Dependence of the electronic permittivity of HfSnS4 (P-3m1) on pressure

A target electronic permittivity of 8.623, with a tolerance of 0.040, is set for HfSnS4 (P-3m1). The required pressure is located by calculations with PBE+D3(BJ) in VASP 6.6.1. Runs are restricted to 0, 0.5, 1 and 2 GPa.

At 0.5 GPa, a value of 8.458 is obtained in the first run. A second run at 2 GPa is needed, because the first value is too low and one run gives no direction. It yields 8.967. A linear estimate from the last two runs places the target at about 0.99 GPa. The run is made at 1 GPa, the nearest available setting, and gives 8.641. This is within the tolerance, and the search ends after three runs.

A complete list of the runs, in the order in which they were carried out, is given below.

| pressure (GPa) | electronic relative permittivity |
|---|---|
| 0.5 | 8.458 |
| 2 | 8.967 |
| 1 | 8.641 |